### Search over strain along [110] under uniaxial stress for a chosen volume per atom of LaAlO3 (cubic perovskite)

Which strain along [110] under uniaxial stress brings the volume per atom of LaAlO3 (cubic perovskite) to 10.961 Å³, give or take 0.020 Å³? The answer comes from PBE calculations in GPAW. The data set covers -3, -1.5, 0, +1.5 and +3 % and no intermediate settings.

First, at +3 %: 11.339 Å³. It is known that stretching a crystal usually gives it more volume. With the current value too high, the next setting is +1.5 %, and it gives 11.240 Å³. The last two runs, joined by a straight line, point to about −2.7 %. The nearest setting available is −3 %, and it gives 10.961 Å³. This is within the tolerance, so the search ends here.

For reference, the runs described above appear in the following table in the sequence in which they were performed.

```
strain (%)  volume per atom (Å³)
3                         11.339
1.5                       11.240
−3                        10.961
```